Finding a crystal with a given formation energy among crystals of space group Fm-3m

This section identifies which of 11 crystals of space group Fm-3m has a formation energy of -1.66 eV/atom, within 0.10 eV/atom. We calculated candidates one by one with PBEsol in GPAW.

The mean atomic mass of each candidate is known and given in the table.

<table>
<tr><th>candidate</th><th>mean atomic mass (u)</th></tr>
<tr><td>La2TiCuS6</td><td>58</td></tr>
<tr><td>Li3Sb</td><td>36</td></tr>
<tr><td>Rb3Bi</td><td>116</td></tr>
<tr><td>NaAu3</td><td>153</td></tr>
<tr><td>HfTiBr6</td><td>88</td></tr>
<tr><td>Ni3Sn</td><td>74</td></tr>
<tr><td>SrHfPb2O6</td><td>78</td></tr>
<tr><td>Tl2HgBiF6</td><td>93</td></tr>
<tr><td>Sr2ZrSnO6</td><td>48</td></tr>
<tr><td>BaSrRu2O6</td><td>52</td></tr>
<tr><td>SrCaTi2O6</td><td>32</td></tr>
</table>

For crystals of space group Fm-3m, earlier results show that the formation energy is mostly higher where the mean atomic mass is higher. The search made use of this.

1. The first calculation, for Sr2ZrSnO6, gives -2.84 eV/atom.
2. The value is too low. The next candidate, Tl2HgBiF6, has a higher mean atomic mass of 93 u and gives -1.69 eV/atom.

Its value matches -1.66 eV/atom within the tolerance, so this crystal is the one we looked for.